### Determination of the pressure that yields a prescribed density in ScTaGe2O6 (Fm-3m)

At which pressure does the density of ScTaGe2O6 (Fm-3m) come to 6.41 g/cm³, within 0.02 g/cm³? This is determined below with PBE in GPAW. The settings considered here are restricted to 0, 4, 8, 12 and 16 GPa.

The search is begun at 0 GPa, where 5.94 g/cm³ is found. It is known that pressure raises the density. With the current value too low, the calculation was therefore repeated at 8 GPa, which yielded 6.21 g/cm³. Since the target was approached but not reached, the setting is moved further, to 12 GPa, resulting in 6.33 g/cm³. A straight line through the last two runs reaches the target at about 14.7 GPa. The nearest available setting, 16 GPa, gives 6.45 g/cm³. The target of 6.41 g/cm³ lies between the results for the neighbouring settings 12 GPa and 16 GPa, but neither result falls within the tolerance. The closest is 16 GPa, with 6.45 g/cm³. Linear interpolation between the two results places the target at about 14.7 GPa.